Searching crystals of space group Fmm2 that contain tin for a wanted transverse speed of sound

We have 12 crystals of space group Fmm2 that contain tin. We want one whose transverse speed of sound is 1.610 km/s, give or take 0.100 km/s. The transverse speed of sound comes from PET-OMat-S calculations in UPET 0.3.1, one crystal after another. The mean atomic mass is already known for each candidate. The table lists it.

| candidate | mean atomic mass (u) |
|---|---|
| SiGe4Sn3C8 | 48.18 |
| AlCu2Sn3 | 85.03 |
| Si2Ge3Sn3 | 78.77 |
| Si2SnC | 46.72 |
| Ag12Sn3Sb | 110.77 |
| Al3Cu2Sn | 54.46 |
| Co2Sn3Pb | 113.53 |
| MnCu2SnSe2S2 | 65.35 |
| Ag12SnSb3 | 111.15 |
| Co2SnPb3 | 143.03 |
| In2CdSnAs2P2 | 84.07 |
| Si3Ge4SnC8 | 36.85 |

Earlier results for crystals of space group Fmm2 that contain tin give a useful rule. A higher mean atomic mass mostly comes with a lower transverse speed of sound. So the mean atomic mass guides the choice.

1. First candidate: Si3Ge4SnC8. Result: 5.313 km/s.
2. This is too high. So the next crystal should have a higher mean atomic mass. We take Co2SnPb3, with mean atomic mass 143.03 u. It gives 1.601 km/s.

So the search ends with this crystal, close enough to 1.610 km/s.